Among 14 crystals that contain niobium, one is sought whose formation energy is -1.02 eV/atom, within 0.10 eV/atom. Each candidate is calculated in turn, using PBEsol in VASP 6.6.1.

The table below lists the mean atomic mass of each candidate. These values are already known.

| candidate | structure | mean atomic mass (u) |
|---|---|---|
| NbAl2 | fluorite | 49 |
| NbSn2 | Fddd | 110 |
| NbAsO5 | P4/nmm | 35 |
| LaNbSe4 | C2/c | 91 |
| Zr2Nb2Si3Ge | Pm | 66 |
| Nb3Al8 | C2/m | 45 |
| NbGe | rock salt | 83 |
| NbWC2 | R-3m | 75 |
| HfNbSi2O8 | I-4 | 38 |
| ZrNbW2C4 | C2/m | 75 |
| NbWO5 | I4mm | 51 |
| NbCu | CsCl type | 78 |
| Zr2NbN3 | P-6 | 53 |
| ZrNb3O8 | P2/m | 41 |

Earlier work on crystals that contain niobium gives a rule. A higher mean atomic mass mostly means a higher formation energy. The search follows this rule.

1. The search begins with NbWC2, which gives -0.17 eV/atom.
2. This is too high. So the next candidate should have a lower mean atomic mass. It is Zr2NbN3, with a mean atomic mass of 53 u. It gives -1.52 eV/atom.
3. On a straight line through the last two points, the target lies at a mean atomic mass of about 61 u. Zr2Nb2Si3Ge, with 66 u, is nearest among those left. Its result is -0.49 eV/atom.

No crystal met the target. The search rule and the computed values together suggest a mean atomic mass of 53 u to 66 u. Every untried candidate lies outside this range. In total, three runs were made. The closest result was -1.52 eV/atom, obtained for Zr2NbN3.